TaCd2BiO6 (R-3): setting the density by varying the biaxial strain in the (0001) plane

For TaCd2BiO6 (R-3), the biaxial strain in the (0001) plane is sought at which the density comes to 8.547 g/cm³ (within 0.010 g/cm³). Calculations with PBE in VASP were used for this. The available settings are limited to -3, -2, -1 and 0 %.

A first calculation was made at 0 %, giving 8.308 g/cm³. The value so far is too low. Since stretching a crystal usually lowers its density, the next run uses -1 %, which gives 8.389 g/cm³. From a straight line through the two most recent results, the target should be met near -3.0 %. The run was made at -3 %, the nearest possible setting, giving 8.541 g/cm³. With this, the tolerance is satisfied and the search was stopped.

The table below lists every run mentioned above, in the sequence in which the runs were made.

| strain (%) | density (g/cm³) |
|---|---|
| 0 | 8.308 |
| -1 | 8.389 |
| -3 | 8.541 |